The aim is to identify, among 11 crystals that contain titanium, a crystal whose Fermi velocity is 4.2 ×10⁵ m/s to within 0.2 ×10⁵ m/s. Candidates are calculated one after another with PBE using Elk 10.4.9. Structural relaxation was carried out separately, with r2SCAN, before the properties were computed.

The mean atomic mass of each candidate is already known and is listed below.

| candidate | structure | mean atomic mass (u) |
|---|---|---|
| TiPd | R-3m | 77.1 |
| TiCd | R-3m | 80.1 |
| TiPd | Pmma | 77.1 |
| TiTaCN | P4/mmm | 63.7 |
| Ti2N | R-3m | 36.6 |
| TiNbCN | P4/mmm | 41.7 |
| TiNbGe2 | Cmmm | 71.5 |
| TiN | rock salt | 30.9 |
| TiNbC | R3m | 50.9 |
| TiIn2Ag | P3m1 | 96.3 |
| TiAl2W | Pmmm | 71.4 |

The choice of candidate is guided by earlier results for crystals that contain titanium: where the mean atomic mass is higher, the Fermi velocity is mostly lower. The first calculation, for TiPd (R-3m), yields 3.0 ×10⁵ m/s. This result is too low. A crystal with a lower mean atomic mass is therefore next. This is TiTaCN, with a mean atomic mass of 63.7 u. It gives 7.9 ×10⁵ m/s. The straight line through the two most recent results reaches the target at a mean atomic mass of about 73.8 u. TiNbGe2, whose mean atomic mass of 71.5 u is nearest, yields 4.1 ×10⁵ m/s. As the result falls within the tolerance, this crystal is the one the search was for.